The search looks among 13 films with (100) faces that contain fluorine for one with a band gap of 3.9 eV, within 0.2 eV. Candidates are calculated one by one with PBEsol in GPAW. The following values of mean nearest-neighbour distance come from earlier calculations on the candidates.

```json
[
  {"candidate": "SrZnAsF(100)", "crystal structure": "–", "film": "8 Å, As at the surface", "mean nearest-neighbour distance (Å)": 2.420},
  {"candidate": "PtF4(100)", "crystal structure": "Fdd2", "film": "11.6 Å", "mean nearest-neighbour distance (Å)": 1.891},
  {"candidate": "ZnPbPF(100)", "crystal structure": "P4/nmm", "film": "7.9 Å", "mean nearest-neighbour distance (Å)": 2.341},
  {"candidate": "Sr2Zn2SbAsF2(100)", "crystal structure": "–", "film": "8 Å, Sb at the surface", "mean nearest-neighbour distance (Å)": 2.448},
  {"candidate": "BaCdPF(100)", "crystal structure": "P4/nmm", "film": "6.4 Å", "mean nearest-neighbour distance (Å)": 2.544},
  {"candidate": "Cd3Br4F2(100)", "crystal structure": "I4/mmm", "film": "4.0 Å", "mean nearest-neighbour distance (Å)": 2.374},
  {"candidate": "BaClF(100)", "crystal structure": "P4/nmm", "film": "4.3 Å", "mean nearest-neighbour distance (Å)": 2.695},
  {"candidate": "PdF4(100)", "crystal structure": "I4_1md", "film": "9.9 Å", "mean nearest-neighbour distance (Å)": 1.893},
  {"candidate": "PbClF(100)", "crystal structure": "P4/nmm", "film": "8.1 Å", "mean nearest-neighbour distance (Å)": 2.509},
  {"candidate": "BaCdAsF(100)", "crystal structure": "P4/nmm", "film": "13.1 Å", "mean nearest-neighbour distance (Å)": 2.633},
  {"candidate": "SrBrF(100)", "crystal structure": "P4/nmm", "film": "6.3 Å", "mean nearest-neighbour distance (Å)": 2.657},
  {"candidate": "SrCa2F6(100)", "crystal structure": "I4/mmm", "film": "7.8 Å", "mean nearest-neighbour distance (Å)": 2.307},
  {"candidate": "AlFeF5(100)", "crystal structure": "Immm", "film": "3.6 Å", "mean nearest-neighbour distance (Å)": 1.797}
]
```

Among films with (100) faces that contain fluorine, a larger mean nearest-neighbour distance has mostly gone with a larger band gap in earlier results. The search uses this to pick the next candidate.

A first calculation for PdF4(100) yields 0.0 eV. This is too low, so a crystal with a larger mean nearest-neighbour distance is next: Sr2Zn2SbAsF2(100), at 2.448 Å. It gives 0.5 eV. With the value too low, the next candidate is BaClF(100), with a larger mean nearest-neighbour distance (2.695 Å). It yields 5.6 eV. A straight line through the last two points suggests a mean nearest-neighbour distance of about 2.613 Å, so BaCdAsF(100), with 2.633 Å, is next. It gives 1.0 eV. Linear estimation places the target at a mean nearest-neighbour distance near 2.672 Å. Among the candidates left, SrBrF(100) lies nearest, at 2.657 Å, and its result is 3.9 eV. This crystal meets the target of 3.9 eV, so the search stops here.